**Looking through crystals that contain iron for the right net spin moment per atom**

Using Quantum ESPRESSO with AM05, I went through 12 crystals that contain iron one at a time to find one with a net spin moment per atom of 1.075 μB, within 0.040 μB. Before these calculations, the structures had been relaxed with PBEsol. For each candidate, the density of states near the Fermi level from earlier calculations is as follows.

| candidate | DOS within 0.2 eV of the Fermi level (states/eV per atom) |
|---|---|
| FeRuBi2O6 (R3) | 0.58 |
| FePt3 (Cu3Au type) | 1.18 |
| Fe2CoCuB4 (Imm2) | 0.53 |
| FePd3 (Cu3Au type) | 0.90 |
| FeHO2 (Pmn2_1) | 0.49 |
| FeNiB2 (Amm2) | 0.47 |
| MnFe3 (P2/m) | 1.06 |
| Fe2CoNiB4 (Pm) | 0.55 |
| Fe3NiB2 (Fmm2) | 0.86 |
| FeSbO3 (R3c) | 0.41 |
| FeNi3 (Cu3Au type) | 0.76 |
| Fe3Pt5 (Pm) | 0.92 |

Past results on crystals that contain iron point one way. A higher density of states near the Fermi level usually comes with a larger net spin moment per atom, and that helps decide what to try.

First candidate: FeHO2. Its net spin moment per atom comes out at 0.250 μB.

That's too low, so next is a crystal with a higher density of states near the Fermi level: FePd3, at 0.90 states/eV per atom. It gives 1.082 μB.

That is the one. Finished after two runs.